We want the strain along [010] under uniaxial stress at which Fe5Ni3 (C2) has a density of states near the Fermi level of 0.91 states/eV per atom. A deviation of up to 0.01 states/eV per atom is acceptable. The calculations use PBEsol in GPAW 26.7.0. Runs are available only at -4.5, -3, -1.5 and 0 %.

The first run, at 0 %, gives 0.85 states/eV per atom. The first run used an extreme setting. Its value is too low. Only settings on one side remain. The next run uses -3 %. It gives 0.91 states/eV per atom. That result is close enough to the target of 0.91 states/eV per atom. The search stops here.